Picking out one of the crystals that contain indium by its band gap

We're looking among 11 crystals that contain indium for one with a band gap of 1.79 eV, give or take 0.10 eV. Each candidate is calculated with PBE+D3(BJ) in ABINIT 10.8.3, one after the other. We took the structures as relaxed with PBEsol and then ran the calculations on them. What we already know for every candidate is the mean atomic mass, listed here.

| candidate | structure | mean atomic mass (u) |
|---|---|---|
| AlGa3In2P6 | P3m1 | 54.30 |
| AlGa3In2Sb6 | P3m1 | 99.70 |
| GaIn3Sb4 | P-43m | 112.65 |
| GaInP2 | R3m | 61.62 |
| AlGaIn2O6 | R3 | 42.23 |
| Al9Ga2InN12 | P31m | 27.72 |
| GaInO3 | R3c | 46.51 |
| AlInP2 | R3m | 50.94 |
| GaInAs2 | R3m | 83.60 |
| LuAl2InO6 | R3 | 43.97 |
| AlGa3In2N6 | P3m1 | 45.82 |

So for crystals that contain indium, the earlier results suggest a rule: when the mean atomic mass is higher, the band gap is mostly smaller. We use that to pick candidates. The first candidate is GaInAs2, which gives 0.00 eV. The result is below the target, so we pick a crystal with a lower mean atomic mass, namely AlGaIn2O6 at 42.23 u, and get 2.28 eV. Fitting a straight line through the last two results gives a mean atomic mass near 51.12 u. We pick AlInP2, at 50.94 u, the nearest one left, and get 1.39 eV. A straight line through the last two results puts the target at a mean atomic mass of about 47.03 u. Of the crystals left, GaInO3 comes nearest with 46.51 u, and it gives 1.83 eV. Since the result is within the tolerance of the target value, this is the crystal we wanted.